Target volume per atom of TiGeO4 (P-42_1m): scan over biaxial strain in the (001) plane

The task was to find the biaxial strain in the (001) plane at which the volume per atom of TiGeO4 (P-42_1m) reached 9.86 Å³, within 0.02 Å³. This was answered with calculations using rigid-ion Morse in LAMMPS. Runs could be carried out only at -2.25, -1.5, -0.75 and 0 %.

Starting at 0 %, the calculation returned 9.92 Å³. Because stretching a crystal usually gives it more volume, a value that was too high pointed towards -0.75 %. The run at -0.75 % gave 9.82 Å³. The search ended without a match. Between -0.75 % and 0 %, which are neighbours among the available settings, the result crossed 9.86 Å³, yet neither value was close enough. Of the two, -0.75 % was closer with 9.82 Å³. Interpolating linearly gave an estimate of about -0.45 %.